**Finding the thickness of a film with (100) faces that gives TaVN2 (Imm2) the wanted mean nearest-neighbour distance**

Here's the question: at which thickness of a film with (100) faces does the mean nearest-neighbour distance of TaVN2 (Imm2) reach 2.0772 Å, to within 0.0020 Å? We answer it with PBE calculations in SIESTA. Our options for the calculation are 4.3, 5.7, 7.1 and 8.5 Å. Any answer has to be one of these.

The first run, at 5.7 Å, gives 2.0363 Å.

Since the value is below the target and one run doesn't show the direction, we add a second run at 7.1 Å, which gives 2.0645 Å.

The last step helped, but only partly, so we push on to 8.5 Å and get 2.0768 Å.

So we are within the tolerance of the target and can stop here.